The task is to find, among 13 crystals that contain indium, a crystal with a band gap of 0.635 eV to within 0.090 eV. Each candidate is calculated in turn with revPBE+D3(BJ) in SIESTA 5.4.2.

The formation energy of each candidate is known from earlier calculations and is listed in the following table.

```
candidate    structure  formation energy (eV/atom)
In8Te2Se3S3       P3m1                      −0.483
AlInO3             R3c                      −2.269
Al3InO6             R3                      −2.604
In2SeS           P-3m1                      −0.575
In3SbP2           P3m1                      −0.033
In3AsP2           P3m1                      −0.124
In4Sb3P          P-43m                       0.003
AlInSbAs            Pm                      −0.093
In4SbP3          P-43m                      −0.055
In2O3             R-3c                      −1.575
AlIn3O6             R3                      −1.891
Ga3InSe4          P3m1                      −0.549
In3SbAsP          Imm2                      −0.057
```

Since earlier results for crystals that contain indium show a higher formation energy mostly accompanying a smaller band gap, the search among them relied on this tendency. The first candidate is In3SbP2, whose band gap comes out as 0.000 eV. The result is below the target, so In2SeS, with a lower formation energy of −0.575 eV/atom, is calculated next and gives 0.587 eV. That places it within the tolerance, and the search concludes after two runs.